**Picking a crystal by mean nearest-neighbour distance among crystals of three elements**

Task: among 11 crystals of three elements, find one with a mean nearest-neighbour distance of 2.611 Å, within 0.020 Å. Each candidate is calculated separately with PBEsol+D3 in SIESTA 5.4.2.

Each candidate's mean atomic mass is given below. It does not need to be calculated:

| candidate | mean atomic mass (u) |
|---|---|
| Ga5Sb4P (Imm2) | 86.7 |
| Ga5Sb4P (I-4) | 86.7 |
| Zn2TeSe (Pmn2_1) | 84.3 |
| Ga3AlAs4 (I-42m) | 67.0 |
| MgZnBr4 (P2/m) | 68.2 |
| Si4PbC5 (R3m) | 38.0 |
| Si2GeN4 (P2_1/m) | 26.4 |
| Si4SnC5 (I-4m2) | 29.1 |
| Ga4As3P (P-43m) | 66.8 |
| Al5InAs6 (P31m) | 58.3 |
| Al6PN5 (Cm) | 21.9 |

Among crystals of three elements, earlier results show that a higher mean atomic mass mostly goes with a larger mean nearest-neighbour distance. We use this to choose the next candidate.

1. The first candidate is Al6PN5, with a mean nearest-neighbour distance of 1.923 Å.
2. That is too low, so the next candidate should have a higher mean atomic mass: MgZnBr4, with 68.2 u. It gives 2.623 Å.

That is within the tolerance, so this crystal is the answer, found after two runs.